Which of 9 arsenic-doped crystals that contain selenium has a substitution energy of 1.57 eV within 0.07 eV? Candidates calculated in turn with r2SCAN using the unnamed plane-wave code.

Known values of change in volume per atom from previous calculations, per candidate:

\begin{tabular}{lrrr}
\hline
candidate & crystal structure & defect & change in volume (\%) \\
\hline
Li2Se & antifluorite & As-doped, cell of 48 atoms & 0.394 \\
Mg2GaCuSe4 & I-42m & As-doped, cell of 40 atoms & 0.241 \\
ZnAg2GeSe4 & I-4 & As-doped, cell of 32 atoms & -0.224 \\
Cd3Se2S & Cm & As-doped, cell of 36 atoms & 0.678 \\
Zn3Ga2Se6 & R3 & As-doped, cell of 33 atoms & -0.376 \\
Cd5Te2SeS2 & R3m & As-doped, cell of 30 atoms & -1.719 \\
ThSeO & P4/nmm & As-doped, cell of 24 atoms & 0.444 \\
Pb3SeS2 & I4/mmm & As-doped, cell of 30 atoms & -0.210 \\
Mg2Zn2HgSe5 & I-4m2 & As-doped, cell of 50 atoms & 0.162 \\
\hline
\end{tabular}

Earlier results for arsenic-doped crystals that contain selenium show that a larger change in volume per atom mostly goes with a higher substitution energy. This guides the choice of candidates here. As-doped Mg2Zn2HgSe5 first. Result 3.18 eV. Above target. The next candidate, As-doped Zn3Ga2Se6, has a smaller change in volume per atom of -0.376 % and returns 1.92 eV. Too high, so the search moves to a smaller change in volume per atom. As-doped Cd5Te2SeS2, with -1.719 %, gives 1.33 eV. End of search, no crystal found. Bounds on change in volume per atom implied by the results and the guiding rule: -1.719 % to -0.376 %. No untried candidate lies inside these bounds. Closest: As-doped Cd5Te2SeS2 (1.33 eV).